**How to pick, from crystals that contain antimony, a crystal with a chosen band gap**

Using r2SCAN+rVV10 in VASP, we calculate the band gap of one candidate at a time, looking among 10 crystals that contain antimony for one that gives 0.356 eV within 0.060 eV. Before these calculations, the crystal structures had been relaxed with a different method, PBEsol. Before starting, it helps to list what we already know: the mean atomic mass of every candidate.

| candidate | mean atomic mass (u) |
|---|---|
| Ba2Mg4Pb3Sb (P-4m2) | 112 |
| EuAgSb (P6_3/mmc) | 127 |
| KCdSb (P6_3mc) | 91 |
| AlSb (zinc blende) | 74 |
| Al2GaSb3 (Imm2) | 81 |
| CsFeSb (P4/nmm) | 104 |
| GaInSb2N4 (P3m1) | 61 |
| Al2Ga3Sb3P2 (Cm) | 69 |
| LiSbO2 (C2/c) | 40 |
| In3SbAs2 (Imm2) | 103 |

Earlier results tell us something helpful about crystals that contain antimony: those with a higher mean atomic mass mostly have a smaller band gap. We let this guide the search.

First up is AlSb, for which we obtain 1.434 eV. To bring the value down toward the target, we try Ba2Mg4Pb3Sb, with a higher mean atomic mass of 112 u. The result is 0.000 eV. If the mean atomic mass and the result were linked by a straight line, the target would sit at about 103 u. We choose In3SbAs2, whose mean atomic mass of 103 u is closest, and get 0.000 eV. The result is below the target. Following the rule of thumb, we move to a lower mean atomic mass and choose KCdSb (91 u), which gives 0.319 eV. This crystal matches the target closely enough, and the search is complete.